**Screening crystals that contain strontium for a target formation energy**

Of 13 crystals that contain strontium, which reaches a formation energy of -2.426 eV/atom (tolerance 0.070 eV/atom)? Each candidate is calculated in turn with HSE06 in VASP.

Earlier calculations give the following volume per atom for the candidates.

| candidate | volume per atom (Å³) |
|---|---|
| SrCa2SbN (P4/mmm) | 24.626 |
| SrZnAsF (P4/nmm) | 19.437 |
| Sr2ZrHfO6 (I4/m) | 13.712 |
| SrSnO3 (Imma) | 13.248 |
| Sr2SnO4 (I4/mmm) | 14.848 |
| Sr2ZrSnO6 (P4/mmm) | 13.790 |
| SrGeTeO6 (P312) | 13.479 |
| SrMg2AsP (P3m1) | 24.025 |
| Sr2CaTe3 (P-3m1) | 35.810 |
| SrZnO2 (R-3m) | 19.044 |
| BaSrScBiO6 (R3) | 14.232 |
| SrCa2PN (P4/mmm) | 22.546 |
| SrNbNO2 (P4mm) | 14.004 |

Earlier results for crystals that contain strontium show that a larger volume per atom mostly goes with a higher formation energy. This guides the choice of the next candidate.

1. Starting with SrZnAsF, the formation energy comes out as -2.039 eV/atom.
2. A smaller volume per atom should lower the result. Candidate Sr2SnO4 (14.848 Å³) gives -2.468 eV/atom.

This crystal meets the target within tolerance, found after two runs. End of search.